**Determination of the strain along [0001] under uniaxial stress required for a given volume per atom of Nb2Mo2CN3 (P3m1)**

For Nb2Mo2CN3 (P3m1), the strain along [0001] under uniaxial stress is sought at which the volume per atom equals 10.61 Å³ within a tolerance of 0.01 Å³. The calculations use MACE-MPA-0 in MACE. At settings other than -2.4, -1.2, 0, +1.2 and +2.4 %, no runs could be done.

At +2.4 %, the first calculation yields 10.80 Å³. It is known that stretching a crystal usually gives it more volume. With the current value too high, the search therefore moves to 0 %, where the result is 10.70 Å³. Drawing a straight line through the two most recent results gives an estimate of about -2.2 %. At the nearest available setting, -2.4 %, the value is 10.61 Å³. The result therefore agrees with the target of 10.61 Å³ within the tolerance, and no further run is needed.